We search 13 crystals that contain cadmium for a crystal whose bulk modulus is 176.87 GPa to within 4.00 GPa. Each candidate is calculated separately with LDA, using SIESTA.

Earlier calculations provide the formation energy of all candidates, listed here.

```
candidate	formation energy (eV/atom)
ZnCdHg2Te4 (P-42m)	-0.1504
Mg2CdBi2 (P-3m1)	-0.0624
Zn3CdO4 (P-43m)	-1.5751
AlCd2AgS4 (I-42m)	-0.7846
CdHgSeS (I-4m2)	-0.4197
Mg2ZnCdO4 (R-3m)	-2.4322
In2Cd (antifluorite)	0.0632
CsCd4P3 (R-3m)	-0.1953
Mg3CdTe3Se (Pmm2)	-0.7675
MgCd2Se3 (P3m1)	-0.7325
Li2CdGe (Heusler)	-0.3297
Cd4TeSeS2 (I-42m)	-0.5313
Cd3Te2Se (Imm2)	-0.3711
```

The choice is guided by earlier results for crystals that contain cadmium, in which a higher formation energy mostly goes with a lower bulk modulus.

Mg2CdBi2 is the first candidate. Its result is 45.29 GPa.

The result lies below the target, so we pick Mg2ZnCdO4, whose formation energy of −2.4322 eV/atom is lower. Its result is 179.01 GPa.

The result is within the tolerance, so this is the crystal we were looking for.